Using PBEsol in VASP, I calculate the longitudinal speed of sound of 10 crystals of space group Im-3m one at a time until one gives 5.454 km/s within 0.200 km/s.

From earlier calculations, I already have the volume per atom for every candidate:

| candidate | volume per atom (Å³) |
|---|---|
| Cs4Br3Cl | 37.246 |
| YSc3Ag4 | 20.283 |
| Sc4Al3Ru | 18.022 |
| Cs3RbI4 | 44.935 |
| K4Br3Cl | 29.483 |
| Al4RhIr3 | 13.319 |
| Rb4Br3Cl | 32.802 |
| Li3ScPd4 | 14.019 |
| Al4Ni3Ru | 12.136 |
| Cs4I3Cl | 43.511 |

I chose candidates with this in mind: among crystals of space group Im-3m, earlier results show that the longitudinal speed of sound is mostly lower where the volume per atom is larger.

The first candidate is K4Br3Cl, with a longitudinal speed of sound of 3.282 km/s. Since the value is below the target, I choose Al4RhIr3, whose volume per atom is smaller at 13.319 Å³. Its result is 5.677 km/s. A linear estimate from the last two results points to a volume per atom near 14.824 Å³. The closest remaining candidate is Li3ScPd4, at 14.019 Å³, which gives 4.576 km/s. The search ends here with no match. Judging by what I have computed and by the rule I followed, the volume per atom should lie between 13.319 Å³ and 14.019 Å³. Among the candidates I have not yet tried, none lies there. Of all the crystals I did compute, Al4RhIr3 came closest, with 5.677 km/s.